Matching a wanted formation energy across crystals that contain tin

Among 12 crystals that contain tin, we look for one with a formation energy of -1.791 eV/atom, to within 0.070 eV/atom. Candidates are calculated one after another with SevenNet-0 in SevenNet. Before the search, the volume per atom of each candidate is known from previous calculations, as listed below.

```
candidate    structure  volume per atom (Å³)
SnP          rock salt                21.846
Cs2RbSn3Br9      P-3m1                40.694
BaSn2PbO6     P4_2/mcm                14.373
Li2Au3Sn          C2/m                17.796
Ba3Ti2SnO9       P-3m1                13.632
Ag2PdSn             Pm                18.416
CoAu5Sn6         P-3m1                22.557
GaHgSn2O6           R3                12.658
SiGeSn2O8         Immm                10.686
Ge3SnS4           Cmmm                21.377
SiSn2CO8          P3m1                20.761
SnSb            P6/mmm                28.886
```

The choice of candidate rests on a trend from earlier results for crystals that contain tin. Those with a larger volume per atom mostly show a higher formation energy.

The calculation for SnSb, the first candidate, gives 0.076 eV/atom. Too high, so we move to a smaller volume per atom. For GaHgSn2O6, with 12.658 Å³, the result is -1.321 eV/atom. Above the target: the next choice is SiGeSn2O8, with a smaller volume per atom of 10.686 Å³, giving -1.836 eV/atom. The match is within the tolerance, so the search over crystals is complete.